Locating a prescribed Young's modulus among crystals of space group Imm2

This section reports on a search among 9 crystals of space group Imm2 for one with a Young's modulus of 78.40 GPa, with a tolerance of 4.00 GPa. Each candidate is calculated in turn with PET-MAD-S 1.6 in UPET.

The candidates and their mean nearest-neighbour distances, as known from earlier calculations, are summarised below.

```
candidate      mean nearest-neighbour distance (Å)
In2MoB2                                     2.0973
Au2SnTe3                                    2.7330
Ba2Si3Ge                                    2.6835
Si2Ge3Pb                                    2.4530
Ga3AsPN                                     2.2119
Al2GaSb2As                                  2.5389
TaNbCN                                      2.2408
In5Sb4As                                    2.7578
Al2In6Sb2As5P                               2.5515
```

Earlier results for crystals of space group Imm2 show that those with a larger mean nearest-neighbour distance mostly have a lower Young's modulus, and this guides the choice of candidates.

The first candidate is Al2In6Sb2As5P, whose Young's modulus comes out as 66.70 GPa. As the value is too low, the search moved to a smaller mean nearest-neighbour distance, taking Al2GaSb2As (2.5389 Å). The outcome was 79.11 GPa. This crystal is therefore the one sought, and the search is concluded after two runs.